Finding the share of As replaced by N at which AlGa2In3As6 (P3m1) reaches a target volume per atom

To find the share of As replaced by N that brings the volume per atom of AlGa2In3As6 (P3m1) to 25.974 Å³ (tolerance 0.600 Å³), we ran a series of PET-MAD-S 1.6 calculations in UPET. Only the settings 0, 25, 50, 83.3 and 100 % are accessible in the present set of runs.

A first calculation at 83.3 % results in 14.972 Å³.
This is too low. Since one run does not show which direction to take, a second run was made at 25 %, giving 22.288 Å³.
That step was correct in direction but too short. At 0 %, further on, the result is 25.621 Å³.
This lies within the tolerance, and the search for 25.974 Å³ ended after three runs.